The aim is to find the biaxial strain in the (0001) plane at which LiBSe2 (P3m1) has a mean nearest-neighbour distance of 2.099 Å (tolerance 0.002 Å). Calculations were run with LDA in VASP 6.6.1. The available settings are limited to -1.5, 0, +1.5 and +3 %.

The first run, at 0 %, gives 2.079 Å. It is known that stretching a crystal usually moves its atoms apart. As the value at this point was too low, +3 % was chosen next and returned 2.099 Å. This meets the target within the tolerance, and the search finished after two runs.